**Na6ZnSe4 (P6_3mc): adjusting share of Se replaced by S to reach a chosen density**

We look for the share of Se replaced by S that gives Na6ZnSe4 (P6_3mc) a density of 2.429 g/cm³, to within 0.030 g/cm³, using r2SCAN in VASP 6.6.1. The setup allows runs at 0, 25, 50, 87.5 and 100 % and at no other settings.

Starting point 25 %. Result: 3.040 g/cm³. That is too high, and one run does not show which way to go. A second run at 50 % gives 2.845 g/cm³. Still short of the target after a step in the right direction. A run further on, at 100 %, gives 2.363 g/cm³. Drawing a straight line through the last two points puts the target near 93 %. At 87.5 %, the nearest option, we obtain 2.488 g/cm³. Between the neighbouring settings 87.5 % and 100 %, the result passes 2.429 g/cm³, but neither run lands within the tolerance. The closest setting is 87.5 % with 2.488 g/cm³. A linear estimate places the target at roughly 93 %.